Setting the biaxial strain in the (0001) plane to match a wanted volume per atom for TaCuS2 (P6_3mc)

At what biaxial strain in the (0001) plane does TaCuS2 (P6_3mc) reach a volume per atom of 17.040 Å³, to within 0.060 Å³? To find out, we run PBE calculations in Quantum ESPRESSO at several settings. Calculations are possible at -3, -1.5, 0, +1.5 and +3 %, and at no other settings.

The first run, at +1.5 %, gives 16.720 Å³. Running +3 % next gives 17.069 Å³. This setting was chosen because the value was too low and stretching a crystal usually gives it more volume. So +3 % is the setting we were looking for, with a value of 17.069 Å³, found in two runs. Exactly 17.040 Å³ would correspond to about +2.88 %, going by interpolation between the runs.